### Finding a crystal with a target effective hole mass among crystals that contain selenium

The task is to pick out, from 15 crystals that contain selenium, one that has an effective hole mass of 0.33 mₑ within 0.03 mₑ. We calculate the effective hole mass for a single candidate at a time with r2SCAN, run in the unnamed code. For each candidate we also know the band gap from previous calculations. These values are collected in the following table.

```
candidate,band gap (eV)
Na4Ag3AuTe2Se2 (Fmm2),0.355
Ga2CuPSeS (C222_1),0.711
ScZnAsSe (R3m),1.880
Mg2Zn3TeSe4 (R3m),1.126
Al4SeC2S (I-4),1.874
Cd2Pb3Te3Se2 (Cm),1.218
Mg2ZnCdSe4 (I-42m),2.240
ZnCdHgSe3 (P3m1),0.406
Mg2CdWSe6 (Imm2),0.429
AlAgSeS (I2_12_12_1),2.087
Zn2Cd3Se2S3 (R3m),1.214
Cd6Te3SeS2 (P31m),0.549
Na3PSe2S2 (Fmm2),2.004
MgInAsSe (R3m),1.030
BeCd5Te4Se2 (P3m1),0.721
```

We can let earlier results guide the search. Among crystals that contain selenium, those with a larger band gap have mostly also shown a larger effective hole mass.

1. For AlAgSeS, the first candidate, the result is 1.05 mₑ.
2. This is too high, so we next try a crystal with a smaller band gap: Ga2CuPSeS, whose band gap is 0.711 eV. It gives 0.34 mₑ.

With this result we have found the crystal we were after, and no further calculations are needed. In total, the search for 0.33 mₑ took two runs.